Finding the biaxial strain in the (001) plane that sets the band gap of Zn5TeS4 (I-4m2)

Goal: find the biaxial strain in the (001) plane that gives Zn5TeS4 (I-4m2) a band gap of 0.900 eV, to within 0.020 eV. Each run is a PBE calculation in CP2K 2026.2. The relaxed structures come from LDA. Calculations exist for -4.5, -3, -1.5 and 0 % and for no other settings.

Starting at -4.5 % yields 0.730 eV. The first run used an end setting and gave a value that was too low. Only settings on one side remain. The next is -1.5 %, which gives 1.050 eV. From the last two runs, a straight line hits the target at roughly -2.9 %. At -3 %, the closest setting, the result is 0.898 eV. That matches 0.900 eV within the tolerance, and the search is done.